The question is at which pressure the minimum direct gap of Ba2ZrTiO6 (Pmm2) comes to 2.66 eV, within 0.01 eV. It is settled by PBEsol calculations run in SIESTA. Structures were relaxed beforehand with PBE. Runs are possible only at 0, 3, 6, 9 and 12 GPa.

At 6 GPa the result is 2.68 eV. That is too high, and one run does not show which way to go, so a second run is made at 0 GPa. It gives 2.70 eV. The last two runs give a linear estimate of about 12.0 GPa. Nearest available: 12 GPa, with 2.59 eV. With the target between the values at 6 GPa and 12 GPa, the run at 9 GPa gives 2.66 eV. Target reached within the tolerance after four runs, so no further runs are needed.